Dependence of the density of NaTaSO2 (P4/mmm) on biaxial strain in the (110) plane

A series of r2SCAN calculations with VASP 6.6.1 was used to identify the biaxial strain in the (110) plane at which the density of NaTaSO2 (P4/mmm) comes to 5.98 g/cm³, within 0.02 g/cm³. Calculations are available only at the following settings: -2, -1, 0, +1 and +2 %.

The first setting, 0 %, gives a value of 5.82 g/cm³.

It is known that stretching a crystal usually lowers its density. As the value so far was too low, the search moved to −2 %, where the result was 5.98 g/cm³.

This agrees with the target of 5.98 g/cm³ within the tolerance, and the search ends after two runs.